# The formation energy of crystals that contain lanthanum: a screening

The task: among 9 crystals that contain lanthanum, find a crystal with a formation energy of -3.178 eV/atom, within 0.090 eV/atom. VASP with PBEsol calculates one candidate after another. The following table shows the mean atomic mass, known in advance for every candidate.

```
candidate    structure  mean atomic mass (u)
Li2La2GaSi2     Cmc2_1                    60
La2TiVO6         Fm-3m                    47
LaGdPt4          F-43m                   179
La2ScAlO6           Cm                    45
NaLaTe2           R-3m                   104
La2VAlO6        P4/mmm                    45
LaY2Sc3O9           Cm                    40
La4SeS3          Pm-3m                    91
La2YTaO7          Cmmm                    60
```

Among crystals that contain lanthanum, a higher mean atomic mass mostly goes with a higher formation energy, as earlier results show. The search uses this to choose its candidates. A first calculation for Li2La2GaSi2 yields -0.588 eV/atom. Too high, so we pick a crystal with a lower mean atomic mass, namely LaY2Sc3O9 at 40 u. It yields -3.544 eV/atom. The result lies below the target. We therefore turn to La2ScAlO6, whose mean atomic mass of 45 u is higher, and obtain -3.390 eV/atom. The value falls short, so the search moves to a higher mean atomic mass. La2TiVO6, at 47 u, returns -3.186 eV/atom. This value meets the target of -3.178 eV/atom, so the search has found its crystal.